Adjusting share of Mg replaced by Cd to reach a set lattice parameter c for MgZnSe2 (P3m1)

Runs with PBE+D3(BJ)+U in VASP 6.6.1 are used to locate the share of Mg replaced by Cd at which the lattice parameter c of MgZnSe2 (P3m1) equals 6.759 Å, within 0.009 Å. Only the following settings are open for runs: 0, 33.3, 66.7 and 100 %.

Starting at 66.7 %, the result is 6.816 Å.

The value is above the target, and the direction is not yet known. Second run at 33.3 % gives 6.758 Å.

That meets the target 6.759 Å within tolerance. Search stopped after two runs.